Searching films that contain aluminium for a wanted work function

Our candidates are 10 films that contain aluminium. The goal is a work function of 4.954 eV, within 0.030 eV. Each calculation uses PBEsol in VASP and covers one crystal. From earlier calculations, each candidate has a known mean nearest-neighbour distance. The table collects them.

```
candidate	crystal structure	film	mean nearest-neighbour distance (Å)
TiAlCuIr(110)	–	8 Å, Ti at the surface	2.53
Al3Cu2Ir(100)	Cmmm	4.2 Å	2.53
TiAlNi2(110)	–	8 Å, Ti at the surface	2.46
VAl3(100)	I4/mmm	7.5 Å	2.64
AlGaCo2(110)	–	8 Å, Ga at the surface	2.42
MnAlNi2(110)	–	8 Å, Mn at the surface	2.42
Al4Ag3(100)	C2/m	11.4 Å	2.70
Al2Pt3Ge(001)	–	7 Å, Ge at the surface	2.53
AlFe3(110)	Fm-3m	6.0 Å	2.42
AlNi(110)	CsCl type	18.2 Å	2.46
```

Among films that contain aluminium, a larger mean nearest-neighbour distance mostly goes with a smaller work function, according to earlier results. That helps us pick the next candidate. We begin with Al3Cu2Ir(100) and get 4.694 eV. Too low. The next candidate should have a smaller mean nearest-neighbour distance. We choose AlNi(110), whose mean nearest-neighbour distance is 2.46 Å, and get 4.830 eV. That is too low. So next we pick a crystal with a smaller mean nearest-neighbour distance: AlGaCo2(110), at 2.42 Å. It gives 4.958 eV. This is the crystal we were looking for.